# Finding the share of Cd replaced by Mg that gives CdO (wurtzite) the wanted volume per atom

Here we search for the share of Cd replaced by Mg that gives CdO (wurtzite) a volume per atom of 14.4 Å³, within 0.2 Å³. Each run is a calculation with PBEsol in VASP. For this question, the runs are limited to 0, 25, 50, 75 and 100 %. Other settings cannot be computed here.

Our first run is at 75 %. It gives 12.9 Å³. This value is below the target. With only one run, we cannot yet tell which direction helps, so we try 25 % next and get 15.2 Å³. A straight line through the last two runs reaches the target at about 42 %. The nearest setting available is 50 %, and it gives 14.0 Å³. The settings 25 % and 50 % are neighbours, and the target of 14.4 Å³ lies between their results, but neither result is within the tolerance. The closest is 50 %, with 14.0 Å³. A straight line between the two results reaches the target at about 42 %.